Calculations with PET-OMat-S+D3(BJ) in UPET tell us at which biaxial strain in the (001) plane the density of Nb2ZnCdS7 (C2) equals 3.726 g/cm³ within 0.005 g/cm³. Only the settings -1.5, -0.75, 0, +0.75 and +1.5 % are available for a run, and the search stays within them.

The search begins at 0 %, which gives 3.776 g/cm³.

The current result is too high. Since stretching a crystal usually lowers its density, the next run moves to +0.75 %, which gives 3.753 g/cm³.

A straight line through the last two runs reaches the target at about +1.63 %. The nearest available setting is +1.5 %, and it gives 3.726 g/cm³.

With this value inside the tolerance, no further run is needed.